At which biaxial strain in the (0001) plane does the effective hole mass of SiC (P6_3mc) reach 0.714 mₑ, within 0.004 mₑ? Calculations with PBE in GPAW answer this. Calculations can be run at -1.6, -0.8, 0, +0.8 and +1.6 % only.

At +0.8 % the result is 0.607 mₑ. Too low. With one run the direction is unknown, so a second run is made at +1.6 %: 0.504 mₑ. The last two runs, joined by a straight line, put the target at about -0.03 %. The run at 0 %, nearest available, gives 0.611 mₑ. A linear estimate through the last two results gives about -1.54 %. Nearest available is -1.6 %: 0.720 mₑ. The target lies between the results at -1.6 % and 0 %, so -0.8 % is next. It gives 0.711 mₑ. This meets the target within the tolerance. The search ends after five runs.